Reaching a target minimum direct gap in In6TeSe4S (single layer) by varying the strain along the line at right angles to a shortest lattice vector under uniaxial stress

At which strain along the line at right angles to a shortest lattice vector under uniaxial stress does the minimum direct gap of In6TeSe4S (single layer) come to 1.92 eV, within 0.01 eV? This is determined here by calculations with r2SCAN, carried out in GPAW 26.7.0. Runs can be performed at 0, +0.8, +1.6 and +3.2 %, and at no settings in between.

A first calculation at 0 % returns 1.94 eV.

The opening run sat at one end of the available settings, and the value it produced was too high. The remaining candidates all lie on one side, so +1.6 % comes next. Its result is 1.82 eV.

Since the results at 0 % and +1.6 % bracket the target, +0.8 % is tried next and yields 1.88 eV.

Both neighbouring settings, 0 % and +0.8 %, miss the tolerance, although the target of 1.92 eV lies between their results. The search therefore reports 0 % as the closest, with 1.94 eV. Interpolating linearly between the two results gives an estimate of about +0.27 %.